Calculations with PBE in GPAW 26.7.0 are used to determine the strain along [100] under uniaxial stress at which HfTi3O8 (Cmmm) reaches an effective hole mass of 3.79 mₑ, allowing a deviation of 0.07 mₑ. Calculations are available only at -1, 0, +1 and +2 %, so the answer can be given only in terms of these settings.

A first calculation at 0 % gives a value of 2.71 mₑ.
The value lies below the target, but one run alone cannot show which way to go, and a second run at +2 % therefore follows. It gives 3.78 mₑ.
The result is thus within the tolerance, which concludes the search after two runs.